Among 14 crystals of space group P-3m1, one with a formation energy of −0.68 eV/atom is sought, within 0.07 eV/atom. The candidates are calculated one by one with r2SCAN in GPAW.

For every candidate, the mean atomic mass is already available. The list follows.

| candidate | mean atomic mass (u) |
|---|---|
| In3Ag2 | 112 |
| Y3ZnAg2 | 91 |
| TaNbVC3 | 60 |
| Ta3Nb3B4C2 | 74 |
| Zr2As2S | 73 |
| Na2PtSi2 | 59 |
| Sc3C2Cl | 32 |
| Mg3Se2S | 44 |
| HfTi2CN2 | 52 |
| Cd2SnTe2Se | 113 |
| Ti3CN2 | 31 |
| Mg3Bi2 | 98 |
| BaGa3Sn2 | 97 |
| Ca3Sc2HfO9 | 36 |

Earlier results for crystals of space group P-3m1 show a trend. Those with a higher mean atomic mass mostly have a higher formation energy. This trend guides the choice of candidates. Candidate one is Mg3Bi2. Its calculated formation energy is −0.32 eV/atom. This is too high. So a crystal with a lower mean atomic mass is next: Y3ZnAg2, with 91 u. It gives −0.37 eV/atom. This lies above the target. Next is Ta3Nb3B4C2, whose mean atomic mass is lower, at 74 u. Its result is −0.69 eV/atom. The search is complete after three runs. This crystal meets the target.